Which of 10 crystals of space group P3m1 that contain selenium has a band gap of 0.73 eV, within 0.03 eV? To answer this, the band gap is calculated with PBE in Quantum ESPRESSO 7.5 for one candidate after another. The structures used here come from an earlier relaxation with PBEsol.

The following table gives the mean atomic mass of every candidate. These values are known beforehand.

```
candidate,mean atomic mass (u)
Cd4Hg2SeS5,90.84
Hg4TeSe3,145.86
Cd4TeSe3,101.77
Cd3SeS2,80.05
Zn2Sn2SeS3,67.92
ZnBeSe2,58.08
Zn3Cd2HgSe6,91.28
ZnHgSe2,105.98
Cd2HgSe3,110.39
Zn4TeSe3,78.25
```

In earlier results for crystals of space group P3m1 that contain selenium, the mean atomic mass and the band gap mostly move in opposite directions, so that a higher mean atomic mass tends to mean a smaller band gap. The candidates are picked with this in mind.

1. First, Cd4Hg2SeS5 is calculated, giving 0.24 eV.
2. The result is below the target. We therefore move to a crystal with a lower mean atomic mass, namely Zn4TeSe3 (78.25 u), which gives 0.60 eV.
3. A linear estimate from the last two results places the target near a mean atomic mass of 73.70 u. The closest remaining candidate is Zn2Sn2SeS3 (67.92 u), which gives 0.63 eV.
4. This is too low, so the next candidate has a lower mean atomic mass: ZnBeSe2, whose mean atomic mass is 58.08 u. It gives 2.30 eV.

After four runs, the search ends without a match. The results so far, together with the rule that guided the search, place the wanted crystal at a mean atomic mass between 58.08 u and 67.92 u. None of the remaining candidates falls in that range. The closest result was that of Zn2Sn2SeS3, at 0.63 eV.